Tuning ScZnInO4 (R3m) to a target volume per atom by way of the biaxial strain in the (0001) plane

Target: a volume per atom of 12.98 Å³ for ScZnInO4 (R3m), within 0.02 Å³, to be reached by adjusting the biaxial strain in the (0001) plane. Runs use MACE-MPA-0+D3(BJ) in MACE. The settings open to us are limited to -1, 0, +1 and +2 %.

First run at 0 % gives 12.83 Å³.

Current result too low, and stretching a crystal usually gives it more volume, so the search moves to +2 %. Result: 13.11 Å³.

Drawing a straight line through the last two results puts the target near +1.1 %. Next run at +1 %, the nearest available, gives 12.98 Å³.

The search ends with this run, as the result lies within the tolerance.